# Adjustment of biaxial strain in the (001) plane to reach the required density of RuGe (P2_13)

The objective was a density of 10.12 g/cm³ (tolerance 0.01 g/cm³) for RuGe (P2_13), adjusted through the biaxial strain in the (001) plane. Runs were done in Quantum ESPRESSO 7.5 with PBEsol. Runs were possible only at -1.5, -0.75, 0, +0.75 and +1.5 %.

A first calculation at 0 % returned 10.25 g/cm³.

Because stretching a crystal usually lowers its density, and because the value so far was too high, the search continued with +1.5 %. This run gave 10.12 g/cm³. The result met the target of 10.12 g/cm³ within the tolerance, so no further runs were made.